Searching crystals of space group Fmm2 for a target mean nearest-neighbour distance

Among 10 crystals of space group Fmm2, the search looks for a mean nearest-neighbour distance of 2.4365 Å, within 0.0100 Å. Each candidate receives its own calculation with PET-OMAD-S in UPET.

The table below gives the known mean atomic mass for all candidates.

```
candidate      mean atomic mass (u)
W2MoSi5Ge                      75.2
Zn2SnPbSb2As2                 106.3
Mg2Cd2Te3Se                    91.9
Na3As2PBr2                     51.2
Si3Pb                          72.9
W3Si4Ge2                       89.9
Ga2In2AsN3                     60.8
Al3InAs2P2                     50.9
Pb8Te7Se                      164.4
Ru                            101.1
```

Earlier results for crystals of space group Fmm2 show that those with a higher mean atomic mass mostly have a larger mean nearest-neighbour distance. This guides the choice of candidates.

Pb8Te7Se comes first and gives 3.1788 Å. Since the value lies above the target, the search picks Si3Pb, whose mean atomic mass of 72.9 u is lower. It gives 2.4297 Å. The search ends here, after two runs, with this crystal as the answer.